Adjusting biaxial strain in the (001) plane to reach a set strain normal to the plane for Ta3N5 (Imm2)

Question: at which biaxial strain in the (001) plane does the strain normal to the plane of Ta3N5 (Imm2) reach -0.94 %, within 0.10 %? Answered by calculations with PBEsol in SIESTA. The calculations can be done at -3, -1.5, +1.5 and +3 % and at no other settings.

The first calculation, at +3 %, yields -1.37 %.

The value is too low. A crystal that is stretched in a plane usually gets thinner across it, so the search moves to +1.5 %, which gives -0.70 %. Search ended without a match. The results for +1.5 % and +3 %, which are neighbouring settings, lie on either side of -0.94 %, both outside tolerance. +1.5 % is closest at -0.70 %. Interpolated setting for the target: about +2.0 %.